**Locating a crystal of specified density of states near the Fermi level among crystals of space group P4/mmm that contain ruthenium**

This entry seeks a crystal with a density of states near the Fermi level of 0.420 states/eV per atom, within 0.040 states/eV per atom, among 9 crystals of space group P4/mmm that contain ruthenium. Each candidate is calculated in turn with PBEsol, using Quantum ESPRESSO. Values of the mean nearest-neighbour distance from earlier calculations are given for each candidate in the table below.

| candidate | mean nearest-neighbour distance (Å) |
|---|---|
| TiNbRu6 | 2.69 |
| AgRu | 2.62 |
| NbAlRu2 | 2.64 |
| TiRuPb2O6 | 2.11 |
| KLaRu2O6 | 2.09 |
| Al2RhRu | 2.57 |
| TiRu6W | 2.69 |
| CsGaRu2O6 | 1.96 |
| Ag2RhRu | 2.69 |

Earlier results for crystals of space group P4/mmm that contain ruthenium show that those with a larger mean nearest-neighbour distance mostly have a higher density of states near the Fermi level. This guides the choice of candidate. Starting with TiRuPb2O6, one obtains 0.355 states/eV per atom. With the result below the target, AgRu follows, having a mean nearest-neighbour distance of 2.62 Å, which is larger. Its result is 1.366 states/eV per atom. With the result above the target, Al2RhRu follows, having a mean nearest-neighbour distance of 2.57 Å, which is smaller. Its result is 0.409 states/eV per atom. With the target of 0.420 states/eV per atom met within the tolerance, the search ends here, after three runs, with this crystal.